A search among crystals of four elements for a chosen density

In this section I look among 14 crystals of four elements for one whose density is 11.35 g/cm³, to within 0.30 g/cm³. Each candidate was calculated in turn with r2SCAN-L, using VASP.

For each candidate the mean atomic mass is already known. It is listed in the following table.

```
candidate           mean atomic mass (u)
Ba2WMoO6 (Fm-3m)                   65.04
MnCoRhGe (F-43m)                   72.35
HfTaCN (R3m)                       96.36
Zn4CdSe3S2 (I-4m2)                 67.50
SrLaNb2O6 (I-42m)                  50.83
AlGaInN3 (I4mm)                    42.26
MnCoPtGe (F-43m)                   95.40
Mg2CrMoN4 (P-3m1)                  31.57
VWSi2C4 (P3m1)                     42.37
AlAu2BSe4 (I-4)                    93.45
SrLaZr2O6 (I-42m)                  50.50
Mg2GeSnO6 (C2/m)                   33.59
Mg2AlCuS4 (I-42m)                  33.42
Al3NiCuIr (P4mm)                   65.90
```

My choice is guided by earlier results for crystals of four elements, in which those with a higher mean atomic mass mostly also show a higher density.

A first calculation, for Mg2CrMoN4, gives 5.72 g/cm³. As the value is too low, I went on to MnCoRhGe, whose mean atomic mass of 72.35 u is higher. The calculation gives 9.28 g/cm³. The straight line through the previous two points meets the target at a mean atomic mass near 96.06 u. I chose HfTaCN, at 96.36 u, as the nearest remaining candidate and found 13.95 g/cm³. As the value is too high, I went on to AlAu2BSe4, whose mean atomic mass of 93.45 u is lower. The calculation gives 7.10 g/cm³. Too low. The next choice is therefore MnCoPtGe, with a higher mean atomic mass of 95.40 u. Its result is 11.36 g/cm³. That matches the target of 11.35 g/cm³, and the search among the crystals is complete.